We search for the strain along [100] under uniaxial stress that brings the band gap of Ga4As3P (Amm2) to 0.69 eV ± 0.02 eV. All runs use GLLB-SC in GPAW 26.7.0. Before these calculations, all structures had been relaxed with PBE. The choice of setting is limited to 0, +1.2, +2.4 and +3.6 %.

At 0 %, the first run gives 0.99 eV.

The search started at an end of the range. That result is too high. The remaining settings all lie on one side. We run +2.4 % next and obtain 0.78 eV.

A linear estimate from the last two runs puts the target near +3.4 %. We run at +3.6 %, the closest setting, and get 0.69 eV.

The result meets the target of 0.69 eV within the tolerance. The search ends after three runs.